Worked example: which of the crystals that contain nitrogen has the wanted band gap

The task is to find, among 9 crystals that contain nitrogen, a crystal with a band gap of 2.1 eV, within 0.1 eV. The band gap is computed for one candidate after another, using rSCAN in VASP 6.6.1. The crystal structures were relaxed beforehand with PBEsol. Each candidate's mean atomic mass is given below. These values are known before the search begins.

```json
[
  {"candidate": "ScGaInN3", "structure": "Cm", "mean atomic mass (u)": 45.25},
  {"candidate": "YSc3InN5", "structure": "Cm", "mean atomic mass (u)": 40.86},
  {"candidate": "NbNO", "structure": "I4_1md", "mean atomic mass (u)": 40.97},
  {"candidate": "HfCrCN", "structure": "P3m1", "mean atomic mass (u)": 64.13},
  {"candidate": "Y2Sc2InN5", "structure": "I4/mmm", "mean atomic mass (u)": 45.26},
  {"candidate": "HfNbN2", "structure": "P-6m2", "mean atomic mass (u)": 74.85},
  {"candidate": "YAl3N4", "structure": "Pm-3m", "mean atomic mass (u)": 28.23},
  {"candidate": "HfWCN", "structure": "P3m1", "mean atomic mass (u)": 97.09},
  {"candidate": "ZrTiNbN3", "structure": "Imm2", "mean atomic mass (u)": 45.67}
]
```

For crystals that contain nitrogen, earlier results link the mean atomic mass to the band gap. A higher mean atomic mass mostly comes with a smaller band gap. The search follows this trend.

We start with NbNO. The calculation gives 1.4 eV. The result falls short of the target. The next candidate should have a lower mean atomic mass. We take YAl3N4, whose mean atomic mass is 28.23 u, and obtain 2.2 eV. The tolerance is met. We have found the crystal after two runs.